Among 13 crystals that contain hydrogen, which one reaches an effective hole mass of 0.90 mₑ, within 0.09 mₑ? Calculations with PBEsol in VASP go through them one at a time. The table below shows each candidate's band gap, as found in earlier calculations.

```
candidate           band gap (eV)
TeH2O3 (P1)                   3.3
KLiH2Se2 (P-4m2)              2.2
Li2HCl (R-3m)                 3.9
Li3InH8N4 (I-4)               1.2
CaLiGeHO4 (P2_1)              3.9
Ba5As3H (P6_3/mcm)            0.4
CsH (CsCl type)               2.5
HfWH2O6 (R-3)                 2.1
NaZnHBr2 (Pmmm)               1.5
LaH2F (P4/mmm)                1.9
MgCuHBr2 (P2/m)               1.4
Ca3Ga3GeSn2H3 (R3)            0.3
Ca3Ga3Ge2SnH3 (R3)            0.4
```

Earlier results for crystals that contain hydrogen show that those with a larger band gap mostly have a larger effective hole mass, which helps guide the choice.

For the first candidate, Ba5As3H, the calculated effective hole mass is 0.19 mₑ. Too low, so the next pick has a larger band gap. That is NaZnHBr2, at 1.5 eV, and it comes out at 0.79 mₑ. A straight line through the last two results puts the target at a band gap of about 1.7 eV. Of the crystals left, LaH2F comes nearest, at 1.9 eV, and gives 0.66 mₑ. The result for LaH2F moved away from the target, against the rule of thumb, so band gap is not all that counts. The search goes on. Since the value falls short, we turn to KLiH2Se2, with a larger band gap of 2.2 eV. The result is 0.92 mₑ. That is a match, which ends the search after four runs.